# Finding a crystal with a set band gap among crystals that contain silicon

The goal is a band gap of 1.7 eV, to within 0.1 eV, among 13 crystals that contain silicon. Candidates are calculated one after another with PBE+D3(BJ) in GPAW 26.7.0.

The formation energy of each candidate is known from earlier calculations:

```
candidate	structure	formation energy (eV/atom)
SiSeS	P3m1	-0.514
Cu2SiP2Cl2	Fmm2	-0.191
Si2GePb3Cl18	R32	-1.109
CdSiAs2	I-42d	-0.074
SiSn2O2	I-4m2	-0.422
V2MoSiO10	P-4	-2.151
SiSeS	Ima2	-0.552
SiC	rock salt	0.374
TiSiS2	Pmm2	-0.759
SiPbCS	R3m	0.393
ZnSiO3	C2/m	-2.006
Hg2SiO4	Fddd	-1.367
SiS2	P4_2/nmc	-0.700
```

Guide for the choice: in earlier results for crystals that contain silicon, the band gap was mostly smaller where the formation energy was higher.

1. The calculation for TiSiS2, the first candidate, yields 0.0 eV.
2. The result is below the target. We move to a lower formation energy and take V2MoSiO10 (-2.151 eV/atom), which gives 1.7 eV.

It meets the target 1.7 eV, and the search ends with this crystal.